TaC (P3m1): finding the pressure that gives the wanted volume per atom

Goal for TaC (P3m1): find the pressure that gives a volume per atom of 13.590 Å³, to within 0.020 Å³. Runs are done in the unnamed plane-wave code at the r2SCAN level. Calculations are limited to 0, 2, 4, 6 and 8 GPa.

The first setting tried is 0 GPa, which gives 13.920 Å³. Current value too high. As pressure lowers the volume per atom, 4 GPa is the setting to try now. It gives 13.691 Å³. The last two runs, joined by a straight line, put the target near 5.8 GPa. Next is 6 GPa, the nearest available, with 13.583 Å³. Result accepted: 6 GPa gives 13.583 Å³, close enough to 13.590 Å³, after three runs.